### Selecting from films with (11-20) faces by electron affinity

The electron affinity is to be 3.532 eV, within 0.070 eV, for one of 9 films with (11-20) faces. Candidates are calculated singly with r2SCAN, using GPAW. All structures were first relaxed using PBE. We begin with the band gap of each candidate, known from earlier calculations.

| candidate | crystal structure | film | band gap (eV) |
|---|---|---|---|
| Si3Sn(11-20) | R3m | 8.1 Å, H-capped | 1.385 |
| GaInAs2(11-20) | P3m1 | 6.3 Å | 1.121 |
| GaAlP2(11-20) | P3m1 | 3.9 Å | 2.411 |
| LiCuCl2(11-20) | P3m1 | 7.8 Å | 2.763 |
| InBBiAs(11-20) | R3m | 4.1 Å | 0.965 |
| GaAlAs2(11-20) | R3m | 6.1 Å | 0.606 |
| SiGe(11-20) | wurtzite | 5.9 Å, H-capped | 2.455 |
| Li4CdP2(11-20) | R-3m | 4.4 Å | 1.602 |
| CaCuP(11-20) | P6_3/mmc | 6.1 Å | 0.752 |

We are guided by earlier results for films with (11-20) faces: where the band gap is larger, the electron affinity is mostly smaller.

First, LiCuCl2(11-20): 2.678 eV. Since the value falls short of the target, we choose a smaller band gap: Li4CdP2(11-20) (1.602 eV), which gives 2.318 eV. Li4CdP2(11-20) does not follow the rule of thumb: its result lies further from the target. Other factors besides the band gap matter, and we continue. Since the value falls short of the target, we choose a smaller band gap: CaCuP(11-20) (0.752 eV), which gives 3.495 eV. This is the crystal we were looking for, so the search ends here.